Density of SiGeC (Imm2) as a function of biaxial strain in the (001) plane

For SiGeC (Imm2), the biaxial strain in the (001) plane is varied until the density is within 0.01 g/cm³ of 4.51 g/cm³. The runs use PBEsol in VASP. The available settings are limited to -2, -1, 0, +1 and +2 %.

A first run at 0 % yields 4.41 g/cm³.

The last result is too low. Given that stretching a crystal usually lowers its density, the search moves to -2 %. This setting yields 4.51 g/cm³. The value falls inside the tolerance, which ends the search.